The question in this section is which of 12 films that contain sodium has an ionisation energy of 6.86 eV, to within 0.20 eV. The ionisation energy was calculated one candidate at a time with r2SCAN in the unnamed code. Before these calculations, the structures were relaxed using a different method, PBE. The table below lists the band gap of each candidate, taken from earlier calculations.

| candidate | crystal structure | film | band gap (eV) |
|---|---|---|---|
| NaNbO3(10-11) | R-3 | 8.9 Å | 4.2 |
| NaLaSeO(11-20) | R3m | 8.0 Å | 2.9 |
| NaFeO2(11-20) | R-3m | 6.1 Å | 0.8 |
| Na6BiSb(11-20) | P-6m2 | 13.6 Å | 0.4 |
| Na2FeCoF6(110) | C2/m | 8.9 Å | 0.3 |
| Na5La3Lu2O10(110) | – | 8 Å, Lu at the surface | 2.5 |
| NaNdS2(11-20) | R-3m | 4.1 Å | 1.6 |
| Na5La3Sm2O10(110) | – | 8 Å, Sm at the surface | 1.0 |
| NaLaO2(110) | – | 8 Å, La at the surface | 2.2 |
| K2NaAlAs2(010) | Ibam | 7.6 Å | 1.0 |
| Na5La3Dy2O10(110) | – | 8 Å, Dy at the surface | 1.4 |
| Na3ScCl6(010) | P2_1/c | 3.6 Å | 2.7 |

Earlier results for films that contain sodium show that those with a larger band gap mostly have a higher ionisation energy, and this was used to guide the choice of candidates.

First, NaLaSeO(11-20) was calculated, and the result is 4.83 eV.

Since the result is too low, I moved to NaNbO3(10-11), whose band gap is larger at 4.2 eV, and this gives 6.74 eV.

This lies close enough to the target of 6.86 eV, so the search ended with this crystal after two runs.